Locating the share of Cl replaced by F at which RbCl (rock salt) attains a target lattice parameter a

We determine the share of Cl replaced by F at which the lattice parameter a of RbCl (rock salt) reaches 6.557 Å within 0.050 Å, using PBEsol calculations in Quantum ESPRESSO. Calculations are available only at the following settings: 0, 25, 50, 75 and 100 %.

Starting at 50 %, the calculation returns 6.199 Å. This is below the target. A second run at 25 % establishes the direction and gives 6.389 Å.

Taking the last two results as linear gives about 3 % for the target. The nearest available setting is 0 %, with 6.540 Å. The target of 6.557 Å is thus reached within tolerance after three runs.